## Finding the pressure that gives H2C6S2I2O (P-1) a set density

The density of H2C6S2I2O (P-1) depends on the pressure. We look for the setting that gives 3.51 g/cm³, within 0.03 g/cm³. Each run uses rVV10 in the unnamed code. We can run the calculation only at 0, 1.5, 3 and 4.5 GPa.

Run one uses 0 GPa and yields 3.12 g/cm³. Physics points the way here: pressure raises the density. With the value too low, we pick 1.5 GPa. The result is 3.35 g/cm³. A straight line through the last two runs reaches the target at about 2.5 GPa. The nearest available setting is 3 GPa. It gives 3.52 g/cm³. The result is within the tolerance, so no further run is needed.